**Matching a required band gap within crystals that contain sulfur**

This section searches 8 crystals that contain sulfur for a band gap of 1.912 eV, with a tolerance of 0.060 eV. Each candidate is calculated in turn with PBE using CP2K. The crystal structures used in these calculations had previously been relaxed with r2SCAN.

The candidates and their known mean atomic mass are listed in the table below.

```
candidate	structure	mean atomic mass (u)
Cd6Te4SeS	P3	107.99
MgHg3S4	Pm	94.29
ZnS	NiAs type	48.72
CdZnS2	P4/mmm	60.48
Rh3Pb2S2	R-3m	112.46
AlGaIn2S6	P1	51.87
MgCdS2	P3m1	50.21
Mg2TeS	P4/mmm	52.07
```

For crystals that contain sulfur, earlier results indicate that the mean atomic mass and the band gap mostly move in opposite directions: a higher mean atomic mass tends to accompany a smaller value of band gap. The choice of candidates follows this.

Starting with Mg2TeS, the band gap is found to be 0.930 eV.

Too low a value calls for a lower mean atomic mass, so MgCdS2 (50.21 u) follows. It gives 1.926 eV.

This is the crystal that was looked for, and the search ends.